The question is this. At which biaxial strain in its plane does the band gap of GaIn3Se4 (single layer) reach 1.11 eV, within 0.04 eV? We answer it with calculations using revPBE+D3 in SIESTA 5.4.2. The atomic positions and cell shapes had already been relaxed with PBEsol. The present calculations start from those structures. The available settings are limited to 0, +1, +2 and +4 %. Other settings cannot be computed.

The search begins at 0 %, and this run gives 1.83 eV. The first setting tried was the outermost one available. The value it produced was too high. Only one direction is left open. The next run uses +1 % and returns 1.64 eV. A straight line through the last two runs reaches the target at about +3.8 %. The nearest available setting is +4 %, which gives 1.10 eV. That value is near enough to the target, so we stop after three runs.